Which of 10 crystals of two elements has an effective hole mass of 0.574 mₑ, within 0.060 mₑ? We answer this by calculating candidates one by one with PBEsol in VASP 6.6.1.

Earlier calculations provide the band gap of each candidate, and we list these values here.

```
candidate  structure  band gap (eV)
CaH2            Pnma          2.803
Sc2Se3          C2/m          0.632
KS             P-62m          1.422
Ta2O5           C2/c          3.093
BaO2            Cmcm          2.467
BaH2            Pnma          2.534
SrF2        fluorite          6.843
CsSb          P2_1/c          0.527
As2O3           Fdd2          3.495
LiS         P6_3/mmc          0.979
```

For crystals of two elements, a larger band gap mostly goes with a larger effective hole mass, as earlier results show. We use this to choose among the candidates.

1. The search opens with LiS, whose effective hole mass is 0.786 mₑ.
2. Being above the target, this points to a smaller band gap, so we try Sc2Se3 at 0.632 eV. It yields 0.610 mₑ.

The result agrees with 0.574 mₑ within the tolerance, so this is the crystal that was sought.